## Matching a wanted ionisation energy within single layers

The task is to find, among 12 single layers, a crystal whose ionisation energy is 10.419 eV within 0.100 eV. Calculations with HSE06@PBE in GPAW 26.7.0 treat one candidate after another. Each crystal structure had been relaxed with LDA beforehand. Earlier calculations give the band gap of each candidate:

```
candidate	band gap (eV)
ZnCd3F8	6.2
SnSb2Te4	0.7
Mg4IBr7	5.6
Sb2Te2S	1.0
SnSeS	1.6
GaInSeS	2.4
MoSe2	2.1
PbO	3.4
Mg4I5Br3	4.7
BN	5.6
ZrHfBr2N2	3.0
PtS2	2.6
```

Earlier results for single layers show that those with a larger band gap mostly have a higher ionisation energy. This guides the choice among the candidates.

First comes SnSeS, whose ionisation energy is 6.566 eV.

To raise the result, we choose ZnCd3F8, whose band gap of 6.2 eV is larger. The calculation gives 10.410 eV.

That settles the search: this crystal is the one wanted.